# A screen of crystals that contain magnesium by minimum direct gap

The question here is which of 10 crystals that contain magnesium reaches a minimum direct gap of 1.0 eV, give or take 0.2 eV. We calculated the minimum direct gap one candidate at a time, using PBE in the unnamed code.

For each candidate, the volume per atom is known from previous calculations:

```
candidate                  volume per atom (Å³)
MgSe (rock salt)                           20.9
Mg2Si (Fm-3m)                              21.5
Mg3Sb2 (P-3m1)                             26.6
MgAl2O4 (spinel)                            9.7
MgO (rock salt)                             9.6
MgS (rock salt)                            17.9
KMgF3 (cubic perovskite)                   13.3
Mg2Ge (antifluorite)                       22.1
NaMgF3 (cubic perovskite)                  12.4
MgTe (zinc blende)                         34.5
```

Previous results for crystals that contain magnesium suggest that the volume per atom and the minimum direct gap tend to move in opposite directions: a larger volume per atom mostly means a smaller minimum direct gap. We let this guide our choice.

1. The first candidate is Mg2Si, and its minimum direct gap comes out as 1.8 eV.
2. This is too high, so next we tried a crystal with a larger volume per atom: Mg2Ge, whose volume per atom is 22.1 Å³. It gives 0.9 eV.

This matches 1.0 eV within the tolerance, so the search is over.